Matching a target band gap within a set of crystals that contain aluminium

The search covers 12 crystals that contain aluminium. Target: a band gap of 5.1 eV, within 0.1 eV. Each run is one HSE06@PBE calculation in GPAW 26.7.0 for one candidate. The atomic positions and cells were first relaxed with rVV10. Known in advance: the mean atomic mass of each candidate. Here it is:

| candidate | structure | mean atomic mass (u) |
|---|---|---|
| AlB3P4 | Amm2 | 23 |
| AlB2N3 | Amm2 | 15 |
| AlB3N4 | Amm2 | 14 |
| Al3BN4 | P-6m2 | 18 |
| AlGa4InN6 | Cmm2 | 42 |
| AlB5N6 | P-62m | 14 |
| AlB3N4 | P-6m2 | 14 |
| AlBN2 | Pmma | 16 |
| AlN | P6_3/mmc | 20 |
| Al2B2AsN3 | Pmm2 | 24 |
| AlBN2 | Amm2 | 16 |
| AlGaB2As4 | Pmm2 | 52 |

Among crystals that contain aluminium, earlier results link mean atomic mass and band gap: those with a higher mean atomic mass mostly have a smaller band gap. This helps us pick.

1. We start with AlB3P4. The result is 1.2 eV.
2. Too low. We move to a lower mean atomic mass and pick AlB5N6, whose mean atomic mass is 14 u. This gives 5.2 eV.

The result is within the tolerance of the target. We have found the crystal.